# Adjusting share of Nb replaced by W to reach a set lattice parameter a in HfNb3O8 (Pmmm)

This search looked for the share of Nb replaced by W that brought the lattice parameter a of HfNb3O8 (Pmmm) to 2.8882 Å, with a tolerance of 0.0200 Å, using PBEsol in VASP 6.6.1. Only the settings 0, 33.3, 66.7 and 100 % were available for the runs.

At 66.7 %, the first run gave 2.8607 Å. Being too low, the first result alone did not indicate which way to move. A second run at 0 % gave 3.0035 Å.

Since the target fell between the values at 0 % and 66.7 %, 33.3 % was chosen next. It gave 2.9385 Å. Between the neighbouring settings 33.3 % and 66.7 % the result crossed the target of 2.8882 Å, but neither setting gave a value within the tolerance, so no setting was found. The closest was 66.7 % at 2.8607 Å. On a straight line between the two results, the target was reached at about 55 %.